Selecting a crystal with a prescribed bulk modulus from crystals of two elements

Which of 13 crystals of two elements has a bulk modulus of 249 GPa, within 9 GPa? The bulk modulus is calculated with PET-OMAD-S in UPET 0.3.1 for one candidate at a time.

The volume per atom of the candidates, as obtained in earlier calculations, is summarised in the following table.

```
candidate    structure  volume per atom (Å³)
CaSe         rock salt                  25.3
PbBr2             Pnma                  30.0
SrCa3       Cu3Au type                  43.1
SrPd              Cmcm                  26.2
BaMg2         P6_3/mmc                  32.4
Ge7Pb             P3m1                  24.9
TaCo3       Cu3Au type                  11.5
Ge3C            Pmn2_1                  16.8
TiGa3           I4/mmm                  15.2
LuRu         CsCl type                  17.8
Na3Sb            Fm-3m                  25.9
Pd3Mo2            Cmcm                  14.7
TaV2       cubic Laves                  14.6
```

For crystals of two elements, earlier results indicate that the volume per atom and the bulk modulus mostly move in opposite directions: a larger volume per atom tends to accompany a smaller value of bulk modulus. The choice of candidates follows this.

Starting with SrCa3, the bulk modulus is found to be 16 GPa. The result lies below the target. The search therefore moves to Ge3C, whose volume per atom is smaller at 16.8 Å³, and obtains 100 GPa. To raise the value, the next candidate is TaV2, with a smaller volume per atom of 14.6 Å³. Its result is 179 GPa. A straight line through the last two results places the target at a volume per atom of about 12.7 Å³. Of the remaining candidates, TaCo3 comes closest with 11.5 Å³, and it gives 250 GPa. This crystal matches the target 249 GPa, so the search stops here after four runs.